### Y2O3 (R-3c): adjusting share of Y replaced by Ga to reach a set volume per atom

The question was at which share of Y replaced by Ga the volume per atom of Y2O3 (R-3c) reaches 13.900 Å³, within 0.300 Å³. We answered it with PBE calculations in the unnamed code. The possible settings were 0, 25, 50, 75 and 100 %, and runs were restricted to these.

At 100 %, the first calculation gave 10.060 Å³. After the first run at the end of the range gave too low a value, the only settings left were on one side of it. We ran 50 % next. The result was 11.732 Å³.

The step had been in the right direction but too small. A run further on, at 25 %, gave 13.420 Å³. This moved toward the target without reaching it, so we continued to 0 %. The result was 14.778 Å³. We found no setting that hit 13.900 Å³ within the tolerance. The neighbouring settings 0 % and 25 % fell on either side of it, and the closer result came from 25 %, at 13.420 Å³. A straight line through both results crossed the target near 16 %.